Screening crystals that contain germanium for a chosen formation energy

The target is a formation energy of -0.198 eV/atom, within 0.030 eV/atom, among 12 crystals that contain germanium. Each candidate is calculated separately with PBE in SIESTA. For each candidate, the volume per atom is known from earlier calculations:

<table>
<tr><th>candidate</th><th>structure</th><th>volume per atom (Å³)</th></tr>
<tr><td>SiGe2C</td><td>Cm</td><td>17.087</td></tr>
<tr><td>Si3Ge8Pb3</td><td>Cm</td><td>27.087</td></tr>
<tr><td>TiWGe</td><td>R3m</td><td>16.380</td></tr>
<tr><td>GeSnS2</td><td>R-3m</td><td>22.791</td></tr>
<tr><td>Ta2NbGe6</td><td>C222</td><td>16.626</td></tr>
<tr><td>W4Si5Ge3</td><td>Cm</td><td>14.473</td></tr>
<tr><td>ZrGe5N8</td><td>R-3m</td><td>11.279</td></tr>
<tr><td>CoNi3Si2Ge2</td><td>Pm</td><td>12.931</td></tr>
<tr><td>GeBi2Te3Se</td><td>Imm2</td><td>34.604</td></tr>
<tr><td>Sc2AgGeN4</td><td>P-6m2</td><td>13.357</td></tr>
<tr><td>Si3Ge2Sn</td><td>Cm</td><td>24.253</td></tr>
<tr><td>TiSiGe</td><td>C2/c</td><td>15.281</td></tr>
</table>

Among crystals that contain germanium, a larger volume per atom mostly goes with a higher formation energy, according to earlier results. The search uses this.

Calculated first, Si3Ge8Pb3 gives 0.178 eV/atom. This is more than the target, which points toward a smaller volume per atom. Ta2NbGe6, with 16.626 Å³, gives -0.224 eV/atom. That meets the target of -0.198 eV/atom, and the search stops after two runs.